# Search among crystals that contain zinc for a target mean nearest-neighbour distance

Target: a mean nearest-neighbour distance of 1.688 Å, within 0.020 Å. Candidates: 9 crystals that contain zinc. Method: PBE in VASP 6.6.1, one candidate per run. Candidates, with their mean atomic mass as already known:

```
candidate      structure  mean atomic mass (u)
SrZnSi3             I4mm                  47.5
MgZn2CdTe2Se2       Cmm2                  85.1
LiZnC12           P6/mmm                  15.5
ZnPd           CsCl type                  85.9
ZnSnAs2             P3m1                  83.5
Zn5Te4S           I4/mmm                  86.9
MgZn2SnO4           C2/m                  42.2
Zr4ZnAg             Cmmm                  89.7
Mg2Zn2Cd2Se5S       P3m1                  69.3
```

The choice of the next candidate follows a trend from earlier results for crystals that contain zinc: where the mean atomic mass is higher, the mean nearest-neighbour distance is mostly larger as well.

The search starts with MgZn2SnO4, which gives 2.145 Å. The value is too high. The candidate LiZnC12 has a lower mean atomic mass, 15.5 u, and its result is 1.699 Å. This matches 1.688 Å within the tolerance. The search ends here.